**Searching crystals that contain lanthanum for a given density of states near the Fermi level**

The task is to find a crystal with a density of states near the Fermi level of 0.384 states/eV per atom, within 0.020 states/eV per atom, among 8 crystals that contain lanthanum. Each candidate is calculated separately with PBE in GPAW. Before these calculations, the structures were relaxed with r2SCAN.

For each candidate, the mean atomic mass is known in advance, as listed below.

```
candidate  structure  mean atomic mass (u)
LaAl2As2       P-3m1                 68.54
LaPd2As2      I4/mmm                100.32
LaAl2Sb2       P-3m1                 87.28
LaTe       rock salt                133.25
LaIn2           Imma                122.85
LaAl2Ga2       P-3m1                 66.46
LaGe2         I4/mmm                 94.72
LaC2          I4/mmm                 54.31
```

The choice is guided by a trend seen in earlier results for crystals that contain lanthanum. In these, the density of states near the Fermi level is mostly higher where the mean atomic mass is higher.

The search starts with LaAl2Sb2. The result is 0.638 states/eV per atom. This is too high, so a crystal with a lower mean atomic mass comes next. It is LaC2, with a mean atomic mass of 54.31 u, and it gives 0.345 states/eV per atom. A linear estimate gives a mean atomic mass of about 58.70 u for the target. Of the candidates left, LaAl2Ga2 lies closest, at 66.46 u. It gives 0.460 states/eV per atom. After three runs, the search has not found the wanted crystal. The results and the guiding rule place its mean atomic mass between 54.31 u and 66.46 u, with 0.384 states/eV per atom as the aim. No untried candidate falls in this interval. The nearest value came from LaC2, with 0.345 states/eV per atom.